We are looking among 11 crystals that contain nitrogen for one with a minimum direct gap of 4.191 eV, give or take 0.100 eV. Each candidate is calculated separately with HSE06 in PySCF 2.15.1. Before these calculations, the structures had been relaxed with PBEsol.

The mean atomic mass of each candidate is already known and listed here.

```
candidate     structure  mean atomic mass (u)
ScAlGaN3           P3m1                    31
AlN           NiAs type                    20
ZnSiN2              R3m                    30
Sc3AlN4           P-43m                    27
ScGaInN3           P3m1                    45
Al2GaN3            P3m1                    28
ScAlN2            P-4m2                    25
H4BrN             P-43m                    16
Ag4BrN            P-43m                    88
TiNF       half-Heusler                    27
Au4BrN            P-43m                   147
```

Among crystals that contain nitrogen, a higher mean atomic mass has mostly gone with a smaller minimum direct gap in earlier results. That guides which candidate we try.

The first candidate is Sc3AlN4, and its minimum direct gap comes out as 3.764 eV. The result falls short, so we pick H4BrN, whose mean atomic mass is lower at 16 u. We get 5.520 eV. The linear estimate from the last two results is a mean atomic mass of about 24 u. Of those left, ScAlN2 is nearest at 25 u: 4.191 eV. ScAlN2 meets the target with 4.191 eV, after three runs.